Which of 13 crystals of space group R3m has an effective electron mass of 0.24 mₑ within 0.05 mₑ? The effective electron mass is calculated with PBEsol in CP2K 2026.2, one candidate at a time. Before the calculations, each structure was relaxed with r2SCAN. From earlier calculations, the candidates have the following band gaps.

\begin{tabular}{lr}
\hline
candidate & band gap (eV) \\
\hline
AlGaIn3P5 & 0.71 \\
ScAlO3 & 3.94 \\
ScZn3InO6 & 1.00 \\
NaAsNF & 1.32 \\
K2TaNbO6 & 2.13 \\
Al5B2As7 & 0.41 \\
KLiNb2O6 & 2.53 \\
Al2In3P5 & 1.09 \\
RbKNb2O6 & 2.43 \\
Si2GeN4 & 2.53 \\
Sc3In2N5 & 1.00 \\
CsKNb2O6 & 2.78 \\
Al2In3As3P2 & 0.55 \\
\hline
\end{tabular}

Earlier results for crystals of space group R3m show that those with a larger band gap mostly have a larger effective electron mass, which guides the choice.

ScAlO3 comes first and gives 1.50 mₑ. Since the result is too high, we turn to a smaller band gap and take NaAsNF (1.32 eV). It gives 0.56 mₑ. A straight line through the last two points gives a band gap of about 0.43 eV. We take Al5B2As7, whose band gap of 0.41 eV is nearest among those left, and obtain 0.10 mₑ. A linear estimate from the last two results places the target at a band gap of about 0.69 eV. The closest remaining candidate is AlGaIn3P5, at 0.71 eV, which gives 0.09 mₑ. The result for AlGaIn3P5 moved away from the target, against the rule of thumb, so the band gap is not all that counts. The search continues. Being too low, the result calls for a larger band gap. ScZn3InO6, with 1.00 eV, gives 0.25 mₑ. This result is within tolerance of the target, so this is the crystal sought.